The aim here is to find the pressure at which the elastic constant C11 of KF (rock salt) comes to 227.6 GPa, within 8.0 GPa. Each step is a PBEsol calculation run in Quantum ESPRESSO 7.5. Since calculations could be done at 0, 5, 10 and 15 GPa only, the question must be answered among these values.

A first calculation at 0 GPa yields 72.8 GPa.

The first run used a setting at the end of the available range, and its result was too low. Only settings on one side therefore remain, and the next to try is 5 GPa, which gives 127.3 GPa.

A straight line through the last two runs reaches the target at about 14.2 GPa. The nearest available setting is 15 GPa, which gives 226.0 GPa.

This lies within the tolerance, so 227.6 GPa counts as reached after three runs in total.

The complete sequence of runs is set out in the following table.

| pressure (GPa) | C11 (GPa) |
|---|---|
| 0 | 72.8 |
| 5 | 127.3 |
| 15 | 226.0 |